Picking a candidate from crystals that contain zirconium with a given density of states near the Fermi level

To find which of 11 crystals that contain zirconium has a density of states near the Fermi level of 0.263 states/eV per atom within 0.030 states/eV per atom, I calculated the density of states near the Fermi level for one candidate at a time with MS-B86bl in VASP. From earlier calculations we already know the mean nearest-neighbour distance of each candidate:

```
candidate,structure,mean nearest-neighbour distance (Å)
Zr2AlN,R-3m,2.45
Zr3In,I4/mmm,3.09
MgZr3,I4/mmm,3.14
ZrNiGe,P6_3mc,2.49
Zr3Sn,I4/mmm,3.07
ZrCo,CsCl type,2.77
ZrInNi4,F-43m,2.56
ZrHfAl4,F-43m,2.80
Zr3Ag,I4/mmm,3.05
ZrNi4Cu,F-43m,2.48
ZrP,P6_3/mmc,2.62
```

A rule of thumb from earlier work on crystals that contain zirconium: where the mean nearest-neighbour distance is larger, the density of states near the Fermi level is mostly higher. This guides the choice here.

1. The calculation for MgZr3, the first candidate, gives 0.802 states/eV per atom.
2. We are above the target, so I chose ZrP, which has a smaller mean nearest-neighbour distance (2.62 Å). The calculation gives 0.285 states/eV per atom.

So this crystal is the one, found after two runs.